**Which of the crystals of space group P2/m meets the shear modulus requirement**

The goal is a shear modulus of 46.77 GPa, within 2.00 GPa, and the candidates are 9 crystals of space group P2/m. Calculations with SevenNet-0 in SevenNet are done for one candidate at a time. Previous calculations provide the volume per atom for all candidates, summarised here.

| candidate | volume per atom (Å³) |
|---|---|
| TaNb3Se8 | 23.51 |
| TaNbW2 | 17.13 |
| NbW2Mo | 16.58 |
| HfTiTa2N4 | 10.71 |
| Hf4TaNb3Re4 | 18.74 |
| Ca3CdCu2O6 | 12.91 |
| TaNb3S8 | 20.88 |
| TaNb3O8 | 12.21 |
| Mg3HgO4 | 11.13 |

Among crystals of space group P2/m, a larger volume per atom has mostly gone together with a lower shear modulus in earlier results, and the search uses this to choose the next candidate.

The first candidate is Hf4TaNb3Re4, and its shear modulus comes out at 24.61 GPa.

That is too low. A candidate with a smaller volume per atom is needed, so Ca3CdCu2O6 (12.91 Å³) comes next and gives 46.48 GPa.

With this result, the search for a crystal near 46.77 GPa is complete.